We look among 10 crystals of space group C2/m for one with a formation energy of -1.95 eV/atom, within 0.10 eV/atom. The formation energy is calculated with PBEsol in VASP 6.6.1, one candidate after another. Earlier calculations provide the volume per atom of every candidate. These values are collected in the following table.

```
candidate	volume per atom (Å³)
NbV3Se8	19.14
CoRu3	12.53
Li5SbO5	9.73
In3Cu5O4	16.19
ZrHf2TiO2	14.47
Hf4Cr3N7	10.33
In2CoAg3O6	13.19
Lu2AlGaO6	10.80
Pb2TeS	29.44
TiSi3O8	8.47
```

The search is guided by a trend seen in earlier results for crystals of space group C2/m, namely that those with a larger volume per atom mostly also have a higher formation energy.

1. The first candidate is ZrHf2TiO2. Its formation energy is -1.83 eV/atom.
2. This is too high, so the next candidate should have a smaller volume per atom. We take In2CoAg3O6, with a volume per atom of 13.19 Å³, and obtain -0.99 eV/atom.
3. For In2CoAg3O6 the value has moved the wrong way, although the volume per atom suggested otherwise. This is a reminder that the volume per atom is only a rough guide, and the search continues. Since the value is too high, we choose Li5SbO5, which has a smaller volume per atom of 9.73 Å³. The calculation yields -1.97 eV/atom.

This crystal therefore meets the target of -1.95 eV/atom within the tolerance, and the search ends after three runs.